The question is at which shear strain between [100] and [001] the band gap of Pb6Te5Se (P2/m) reaches 0.581 eV, within 0.008 eV. Calculations with HSE06@PBE in GPAW 26.7.0 answer it. Each crystal structure was first relaxed with PBEsol. The present values were calculated afterwards. Runs are possible only at the following settings: 0, +1.5, +3 and +4.5 %.

The search starts at 0 %. The result is 0.753 eV. Step one took the extreme setting. The value came out too high. This leaves settings on a single side. +3 % is chosen next. The result is 0.667 eV.

The target is still ahead in the same direction. The run at +4.5 % gives 0.585 eV. The target of 0.581 eV is met within the tolerance. The search stops here.